Question: at which biaxial strain in the (001) plane does the density of ZrHf4CN4 (Imm2) reach 12.704 g/cm³, within 0.020 g/cm³? Calculations with r2SCAN in VASP are used to answer it. Runs are possible only at the following settings: -2.4, -1.6, -0.8 and 0 %.

Run 1 is made at 0 %. Result: 12.291 g/cm³. So far the result is too low. It is known that stretching a crystal usually lowers its density. The next setting is therefore −0.8 %, and it yields 12.427 g/cm³. A straight line through the two latest results gives about −2.43 %. The nearest setting that can be used is −2.4 %. It gives 12.695 g/cm³. This is within the tolerance of the target, and the search stops after three runs.